My target is a lattice parameter c of 3.88 Å for BeAl (WC type), with a tolerance of 0.01 Å. I vary the pressure and calculate each setting with LDA in Quantum ESPRESSO. For this question I am limited to the settings 0, 4, 8, 12 and 16 GPa, and I cannot place runs between them.

I started at 0 GPa, which gives 3.92 Å.

The value so far was too high. Since pressure usually shortens the lattice parameters, I moved to 8 GPa, on the side this points to, and obtained 3.85 Å.

The linear estimate from the last two runs is about 4.6 GPa. At 4 GPa, the nearest setting I can use, the result is 3.88 Å.

With that, the target of 3.88 Å is met within the tolerance, after three runs in total.